Problem: determine the biaxial strain in the (001) plane that gives SiO2 (rutile) an in-plane stress of -13.508 GPa ± 1.000 GPa. Method: PBE, as run in VASP 6.6.1. Only the settings -2.4, -1.2, +1.2 and +2.4 % can be computed.

A first calculation at +2.4 % gives 9.201 GPa. So far the value is too high. It is known that more stretching needs more tensile stress. The search therefore moves to +1.2 %, with the result 5.086 GPa. The value moved toward the target without reaching it, so we continue to -1.2 %. The result is -6.099 GPa. A linear estimate gives about -2.8 %. The next run uses the nearest available setting, -2.4 %, and yields -13.199 GPa. Since this value is within the tolerance, no further run is needed. In total, the search took four runs.